The target is a band gap of 0.19 eV for ScN (rock salt), within 0.01 eV, and the variable to adjust is the pressure. Each run was a calculation with r2SCAN in GPAW. It should be said that runs could only be carried out at 0, 5, 10, 15 and 20 GPa, and no intermediate settings were considered.

Starting at 0 GPa gives a value of 0.35 eV. The first run used the setting at one end of the available range, and the value it gave was too high. This meant that only the settings on one side of it were left to try, so the next run used 10 GPa, which gave 0.27 eV. The last two runs, joined by a straight line, point to about 20.0 GPa. At 20 GPa, the closest setting to that, the value is 0.19 eV. The result is within the tolerance of the target, so the search finished after three runs.